Using the unnamed code with HSE06, I went through 11 crystals of three elements one at a time to find one with a band gap of 1.328 eV, within 0.100 eV. The crystal structures were relaxed with PBE beforehand. Each candidate's mean atomic mass is already available. The list:

| candidate | mean atomic mass (u) |
|---|---|
| ZrPtSi (Pnma) | 104.80 |
| VCrSe4 (Imma) | 69.80 |
| SiSn3O8 (Pmmm) | 42.68 |
| Sc4AlN5 (C2/m) | 27.68 |
| SiGeSn2 (P-4m2) | 84.53 |
| Nb4VN5 (C2/m) | 49.26 |
| Ga3In2P5 (C2) | 59.37 |
| V2Cd2O7 (C2/m) | 39.88 |
| CaInAs (P-62m) | 76.61 |
| Hg4TeSe3 (P-43m) | 145.86 |
| MgAl2S4 (spinel) | 29.50 |

Past results on crystals of three elements point one way. A higher mean atomic mass usually comes with a smaller band gap, and that helps decide what to try. Starting with Nb4VN5, the calculated band gap is 0.000 eV. Too low. Going to a lower mean atomic mass, I picked Sc4AlN5 (27.68 u), which gives 1.276 eV. This crystal fits the target of 1.328 eV. The search ends here.